Which of 16 crystals that contain boron has a density of 4.0 g/cm³ within 0.1 g/cm³? The density is calculated with r2SCAN+D3(BJ) in VASP 6.6.1, one candidate at a time.

Each candidate's mean atomic mass, already known, is listed in the table.

| candidate | structure | mean atomic mass (u) |
|---|---|---|
| GaB3N4 | Imm2 | 20 |
| AlB3Sb4 | C2/m | 68 |
| GaBAs2 | R3m | 58 |
| AlB2N3 | P-6m2 | 15 |
| InBPN | P-6m2 | 43 |
| AlB3P4 | C2/m | 23 |
| Sc3B5N8 | P3m1 | 19 |
| B4PN3 | P-6m2 | 15 |
| GaBAsP | R3m | 47 |
| B2PN | Cm | 17 |
| BSb | zinc blende | 66 |
| BSbAsP | R3m | 60 |
| AlB3As4 | C2/m | 45 |
| B6SbN7 | Fmm2 | 20 |
| InB3N4 | C2/m | 25 |
| InBP2 | P-4m2 | 47 |

The choice uses the trend found earlier for crystals that contain boron: a higher mean atomic mass mostly comes with a higher density.

For the first candidate, BSb, the density is 6.1 g/cm³. A lower mean atomic mass should lower the result, so InBPN (43 u) is calculated next, giving 4.1 g/cm³. This result is within tolerance of the target, so this is the crystal sought.